### Finding the pressure that brings Sr2TiNbO6 (P4/mmm) to a chosen volume per atom

We look for the pressure that brings the volume per atom of Sr2TiNbO6 (P4/mmm) to 12.741 Å³, within 0.050 Å³, using SevenNet-0 calculations in SevenNet. Each candidate setting must come from this list: 0, 4, 8 and 16 GPa.

We start at 0 GPa and obtain 13.021 Å³.

The value so far is too high. Since pressure lowers the volume per atom, the next run moves to 8 GPa, which gives 12.471 Å³.

Fitting a straight line to the last two runs, we expect the target at about 4.1 GPa. The run at 4 GPa, the nearest setting, returns 12.728 Å³.

This result lies close enough to the target of 12.741 Å³, and the search ends after three runs.